# Which of the crystals of space group Cmmm that contain fluorine comes closest to a target maximum zone-centre phonon frequency without LO shift?

Among 9 crystals of space group Cmmm that contain fluorine, one with a maximum zone-centre phonon frequency without LO shift of 473.02 cm⁻¹, within 2.00 cm⁻¹, is to be found. Candidates are calculated one by one with SevenNet-l3i5 in SevenNet.

For each candidate, the volume per atom is available from earlier calculations, as listed here.

```
candidate	volume per atom (Å³)
CrCoF4	12.63
ZnCd3F8	15.03
MgCuF4	11.52
Mg3ZnF8	11.53
KBiF4	21.23
MgZnF4	11.77
MgCdF4	13.65
ZnCuF4	11.89
InBiF4	21.74
```

Earlier calculations on crystals of space group Cmmm that contain fluorine show that the maximum zone-centre phonon frequency without LO shift mostly decreases as the volume per atom increases. This rule, which we apply only to crystals of space group Cmmm that contain fluorine, guides the choice.

Starting with InBiF4, we find a maximum zone-centre phonon frequency without LO shift of 419.98 cm⁻¹.

Since the value is too low, we look for a smaller volume per atom. MgCdF4, at 13.65 Å³, gives 472.17 cm⁻¹.

The result fits the target of 473.02 cm⁻¹, so this is the crystal we wanted. In all, the search took two runs.